**Searching crystals of space group Fm-3m for a target density**

Among 10 crystals of space group Fm-3m, one with a density of 6.79 g/cm³, within 0.20 g/cm³, is sought. Candidates are calculated one at a time with MACE-MPA-0 in MACE.

The mean atomic mass of each candidate is already known:

| candidate | mean atomic mass (u) |
|---|---|
| Ni7Pd | 65 |
| Cs2MoCl6 | 64 |
| Ba2HfPbO6 | 76 |
| Ba2TiPbO6 | 63 |
| Fe3Co | 57 |
| LaNbPb2O6 | 74 |
| BaCa3 | 64 |
| Cs2NaAlF6 | 43 |
| LiHf2BiO6 | 67 |
| Mg6MnO8 | 22 |

For crystals of space group Fm-3m, earlier results show that the density is mostly higher when the mean atomic mass is higher, so the next candidate is chosen with that in mind. Ni7Pd comes first. Its density is 9.29 g/cm³. That is too high, so a crystal with a lower mean atomic mass comes next: Cs2NaAlF6, with 43 u. It gives 4.28 g/cm³. The last two results, joined by a straight line, suggest a mean atomic mass of about 54 u. Among the remaining crystals, Fe3Co at 57 u is closest. It gives 7.99 g/cm³. No untried candidate has a mean atomic mass between 43 u and 57 u, which is where the results so far and the search rule put the wanted crystal. The search therefore stops. Its closest result was 7.99 g/cm³, for Fe3Co.